Search among 12 crystals of space group Cmmm for a density of states near the Fermi level of 0.494 states/eV per atom (tolerance 0.020 states/eV per atom). Each candidate run separately, SCAN+rVV10 in VASP. Earlier calculations give the following mean nearest-neighbour distance for the candidates.

```
candidate,mean nearest-neighbour distance (Å)
V4C3,2.015
Zr3TaC4,2.288
Ti4C3,2.114
Ta2S5,2.368
Ta2Se5,2.488
WMo,2.723
Zr3NbC4,2.297
TiMo,2.654
NbMo,2.764
W4C3,2.146
TaMo,2.733
Mo4C3,2.141
```

Earlier results for crystals of space group Cmmm show that a larger mean nearest-neighbour distance mostly goes with a higher density of states near the Fermi level. This guides the choice of candidates here.

1. Start with Zr3TaC4: 0.196 states/eV per atom.
2. Below target, so larger mean nearest-neighbour distance next: TiMo, mean nearest-neighbour distance 2.654 Å, gives 1.107 states/eV per atom.
3. From the last two results, linearly, target at mean nearest-neighbour distance ≈ 2.408 Å. Ta2S5 comes closest with 2.368 Å and gives 0.497 states/eV per atom.

Accepted as the crystal looked for. Total: three runs.